Calculations with LDA in CP2K 2026.2 are used to find at which strain along [1-100] under uniaxial stress the band gap of Zn3Cd2Te4Se (R3m) equals 0.43 eV, within 0.01 eV. Before these calculations, the structures were relaxed with a different method, PBEsol. Calculations are available only at -2.4, -1.6, -0.8 and 0 %.

The search begins at 0 %, which gives 0.47 eV. The search began at the end of the range of settings, where the result came out too high. This leaves settings on one side only. With -0.8 % the calculation gives 0.43 eV. That is close enough to the target of 0.43 eV, and the search stops here.